### Search over biaxial strain in the (001) plane for a target strain normal to the plane of BaSe (rock salt)

Calculations with PET-MAD-S 1.6 in UPET are used to find the biaxial strain in the (001) plane at which the strain normal to the plane of BaSe (rock salt) comes to -0.338 %, within 0.030 %. The runs are limited to -1, -0.5, +0.5 and +1 %, and no other settings can be calculated.

A first run was made at -0.5 %, giving 0.179 %.

It is known that a crystal that is stretched in a plane usually gets thinner across it. As the current value is too high, +1 % is chosen for the next run, and a value of -0.332 % is obtained. This agrees with the target of -0.338 % within the tolerance. The search is therefore completed, after two runs.